# Target formation energy within crystals that contain tantalum

Looking for a formation energy of -0.4571 eV/atom within 0.0400 eV/atom among 10 crystals that contain tantalum, calculating one candidate at a time with PET-OMAD-S in UPET 0.3.1. The mean atomic mass of each candidate is already known:

```
candidate,structure,mean atomic mass (u)
TiTa2W,C2/c,148.4
Ta2WMoP4,Pmm2,95.7
ZrTaGe2,R-3m,104.4
Ta3VN4,P-6m2,81.2
Ta5C6,P6_3/mcm,88.8
TaWCN,P3m1,97.7
TaTe4,P4/mcc,138.3
TaGeSnC,P3m1,96.1
TaVWN3,Amm2,76.3
Ta2MoB6,R-3m,58.1
```

For crystals that contain tantalum, past results show mean atomic mass and formation energy mostly rising together: a higher mean atomic mass, a higher formation energy. That steers the search. First candidate: Ta2MoB6, with a formation energy of -0.5885 eV/atom. Below target. Next is TaVWN3, with a higher mean atomic mass (76.3 u). Result: -1.0312 eV/atom. That went the wrong way for TaVWN3. Mean atomic mass clearly isn't the whole story, but the search goes on. To raise the result, we select TaWCN, with a higher mean atomic mass of 97.7 u. Its value is -0.4798 eV/atom. TaWCN does it, with -0.4798 eV/atom. That is three runs in total.